### Finding the biaxial strain in the (0001) plane that gives InSbTe2Se (R3m) a desired volume per atom

This section seeks the biaxial strain in the (0001) plane at which InSbTe2Se (R3m) attains a volume per atom of 29.24 Å³, to within 0.07 Å³, using PET-MAD-S 1.6+D3(BJ) as implemented in UPET 0.3.1. Calculations are available only at -4.5, -3, -1.5 and 0 %, so the answer can be given only in terms of these settings.

At 0 %, the initial run produces 29.70 Å³. The present value is too high. Given that stretching a crystal usually gives it more volume, the appropriate step is towards -1.5 %, and the run at that setting returned 29.29 Å³. The result is thus within the tolerance, which concludes the search after two runs.